I wanted to find out which of 10 crystals that contain nitrogen had an effective electron mass of 0.720 mₑ, within 0.020 mₑ. The candidates were calculated one at a time with HSE06 in VASP. For the geometry, structures that had previously been relaxed with r2SCAN were used. Before the search, the minimum direct gap of each candidate was collected from earlier calculations:

| candidate | structure | minimum direct gap (eV) |
|---|---|---|
| Si3Ge2SnN8 | Cc | 4.4 |
| ScAl5N6 | P3m1 | 4.3 |
| Mg2TaN3 | C2/m | 2.5 |
| BaHfN2O8 | P-3m1 | 5.1 |
| Al2PN | Pmc2_1 | 1.6 |
| ScIn2N3 | Immm | 2.4 |
| Sc2AlGaN4 | P3m1 | 4.0 |
| ScIn5N6 | P3m1 | 1.2 |
| YSc2In2N5 | R3m | 2.8 |
| HfSi3Ge2N8 | Cc | 4.5 |

Since earlier results for crystals that contain nitrogen mostly paired a larger minimum direct gap with a larger effective electron mass, this was used to decide which candidate to try.

First, HfSi3Ge2N8 was calculated, giving an effective electron mass of 0.423 mₑ.

To bring the value up, a candidate with a larger minimum direct gap was needed. The choice was BaHfN2O8, at 5.1 eV, and its result was 0.731 mₑ.

This was the crystal that was being looked for, so the search ended.